## Finding the biaxial strain in the (001) plane that brings ScNbGe2O6 (Amm2) to a chosen volume per atom

To find where the volume per atom of ScNbGe2O6 (Amm2) comes to 14.033 Å³, within 0.020 Å³, we vary the biaxial strain in the (001) plane and calculate each setting with PBE in Quantum ESPRESSO. Each candidate setting must come from this list: -3, -2, -1 and 0 %.

We start at -3 % and obtain 13.689 Å³.
So far the result is too low, and physics points the way: stretching a crystal usually gives it more volume. The search therefore tries -2 % and obtains 13.793 Å³.
Fitting a straight line to the last two runs, we expect the target at about +0.3 %. The run at 0 %, the nearest setting, returns 14.028 Å³.
That is within the tolerance, so the search stops here.